## Finding the pressure that gives CO2 (rutile) the wanted band gap

I looked for the pressure that brings the band gap of CO2 (rutile) to 7.215 eV, within 0.004 eV, using r2SCAN+rVV10 in the unnamed plane-wave code. We can only run at 0, 1, 2 and 4 GPa, which means the closest match among those is the best we can report.

The first run, at 2 GPa, gives 7.241 eV. Too high. With only one point it isn't clear which way to move, so I tried 4 GPa next and got 7.283 eV. A straight-line fit to the last two runs points to about 0.8 GPa. The nearest setting is 1 GPa, with a result of 7.214 eV. This one is inside the tolerance, which ends the search.